Runs with PBE+D3(BJ) in GPAW 26.7.0 determine at which biaxial strain in the (0001) plane the volume per atom of NbW2MoSe8 (P-6m2) equals 19.542 Å³, within 0.070 Å³. The search is limited to the settings -4.5, -3, -1.5 and 0 %.

A first run at 0 % returns 20.053 Å³.
Because stretching a crystal usually gives it more volume, a result that is too high points to -3 % as the next setting. That run gives 19.112 Å³.
A straight line through the two latest results meets the target near -1.6 %, so the next run uses -1.5 % and returns 19.577 Å³.
This lies within the tolerance of the target, so the search ends here.